We searched among 11 crystals of space group C2/m for one with a band gap of 1.11 eV, within 0.20 eV, calculating the band gap of one candidate at a time with HSE06@PBE in GPAW 26.7.0. All crystal structures had been relaxed beforehand with PBE+D3(BJ).

Before any runs were made, the mean atomic mass of every candidate was available, and the table listed it.

| candidate | mean atomic mass (u) |
|---|---|
| LiBiBr4 | 89.3 |
| SbBr3 | 90.4 |
| As2Te3 | 106.5 |
| InSbS3 | 66.6 |
| MgZnCl4 | 38.6 |
| ZrHf3S8 | 73.6 |
| HfPt2Se6 | 115.8 |
| LiAsI4 | 98.2 |
| Mg2ZnCl6 | 36.3 |
| WTeSe | 130.1 |
| BiSeS | 106.7 |

For crystals of space group C2/m, earlier results indicated that a higher mean atomic mass mostly went with a smaller band gap. We used this to choose among the candidates.

Starting with MgZnCl4, we found a band gap of 5.86 eV. Since the last result was too high, a candidate with a higher mean atomic mass was taken. For HfPt2Se6 (115.8 u), 0.55 eV was obtained. The linear estimate from the last two runs was a mean atomic mass of about 107.7 u. Among the crystals left, BiSeS, at 106.7 u, was nearest, and its calculation gave 1.19 eV. With the value inside the tolerance around the target of 1.11 eV, this crystal was the answer, found after three runs.